**Locating a desired value of elastic constant C11 among crystals that contain lithium**

To find which of 11 crystals that contain lithium reaches an elastic constant C11 of 65 GPa to within 4 GPa, candidates were calculated in turn using PBE as implemented in Quantum ESPRESSO. The table below lists the candidates together with their mean nearest-neighbour distance, taken from earlier calculations.

| candidate | mean nearest-neighbour distance (Å) |
|---|---|
| Li2HfN2 (P-3m1) | 2.107 |
| Li2Te (antifluorite) | 2.816 |
| LiScF4 (R-3m) | 2.120 |
| LiBF4 (P-43m) | 1.515 |
| LiI (rock salt) | 3.010 |
| Li2Se (antifluorite) | 2.598 |
| Na2LiAlF6 (Fm-3m) | 2.019 |
| LiPb (CsCl type) | 3.097 |
| LiI (wurtzite) | 2.789 |
| RbLiH2 (P4/mmm) | 2.697 |
| Li3Cu (Cu3Au type) | 2.776 |

Among crystals that contain lithium, a larger mean nearest-neighbour distance has in earlier results mostly gone with a lower elastic constant C11, which served as a guide in choosing the next candidate.

Starting with LiI (wurtzite), the calculation gives an elastic constant C11 of 22 GPa.

Since the value falls short of the target, the next candidate is RbLiH2, whose mean nearest-neighbour distance is smaller at 2.697 Å. Its result is 31 GPa.

The value being too low, the search turns to Li2Se, which has a smaller mean nearest-neighbour distance (2.598 Å). Its calculated value is 67 GPa.

Its result meets the target of 65 GPa within the tolerance, which identifies it as the crystal sought.